Target electron mean free path at 300 K search in crystals that contain rhenium

This search goes through 10 crystals that contain rhenium, calculating the electron mean free path at 300 K of each in turn with PBEsol in the unnamed plane-wave code, until one reaches 4.31 nm within 0.40 nm. From earlier calculations, each candidate has a known Drude plasma energy:

| candidate | Drude plasma energy (eV) |
|---|---|
| ReB2 (P6_3/mmc) | 6.13 |
| NbRe2 (I4/mmm) | 8.03 |
| TaRe2 (CdI2 type) | 8.17 |
| TiTaRe2 (P4mm) | 5.86 |
| TaRe (P4/nmm) | 5.11 |
| ReW (CsCl type) | 8.70 |
| VRe (CsCl type) | 5.97 |
| Re2W3 (R-3m) | 7.94 |
| NbRe (Cmme) | 6.83 |
| NbRe2 (CdI2 type) | 8.38 |

For crystals that contain rhenium, a higher Drude plasma energy has mostly gone with a shorter electron mean free path at 300 K in earlier results. The choice is guided by that.

1. First up: TaRe2, with an electron mean free path at 300 K of 4.82 nm.
2. Since the result exceeds the target, NbRe2 (CdI2 type) follows, with a higher Drude plasma energy of 8.38 eV, and yields 4.10 nm.

That matches the target of 4.31 nm, so this is the crystal the search was looking for. Total: two runs.